Among 12 crystals of space group Cm that contain phosphorus, one with a density of 4.54 g/cm³ within 0.07 g/cm³ is sought. Candidates are calculated one after another using PBE in VASP.

The candidates and their previously known mean atomic mass are as follows.

| candidate | mean atomic mass (u) |
|---|---|
| Al4SbAsP2 | 46 |
| AlGaIn4As2P4 | 69 |
| Al2Ga2InAsP4 | 51 |
| In2B3P2N3 | 37 |
| Al5BP6 | 28 |
| Al3Ga2As3P2 | 51 |
| AlGa3B2P6 | 37 |
| ZnCdPBr | 72 |
| Al4Sb2AsP | 57 |
| Al2GaIn5As2P6 | 65 |
| AlIn4BiP4 | 82 |
| In4P3Cl3 | 66 |

Among crystals of space group Cm that contain phosphorus, a higher mean atomic mass has in earlier results mostly gone together with a higher density, and the selection follows this relation.

1. For the first candidate, AlGa3B2P6, the calculation gives 3.51 g/cm³.
2. Since the result is too low, Al4Sb2AsP is chosen next for its higher mean atomic mass (57 u). Its calculation yields 3.67 g/cm³.
3. This is too low, so a crystal with a higher mean atomic mass is taken next: ZnCdPBr, whose mean atomic mass is 72 u. It gives 4.76 g/cm³.
4. By a linear estimate, the target corresponds to a mean atomic mass of about 69 u. AlGaIn4As2P4, whose mean atomic mass of 69 u is nearest among the remaining candidates, yields 4.52 g/cm³.

This crystal is therefore the one sought, and the search ends.